We want the biaxial strain in the (111) plane at which the density of states near the Fermi level of Fe3Ni (Cu3Au type) comes to 1.48 states/eV per atom, give or take 0.01 states/eV per atom, and we are finding it with PBEsol in GPAW. Runs are only possible at -3.6, -2.4, -1.2 and 0 %.

The first run, at -3.6 %, gives 1.51 states/eV per atom.

A value that is too high from the very end of the range narrows things down to one side. Our next run therefore used -1.2 %, and it returned 1.48 states/eV per atom.

With that inside the tolerance, we can stop. The search used two runs altogether.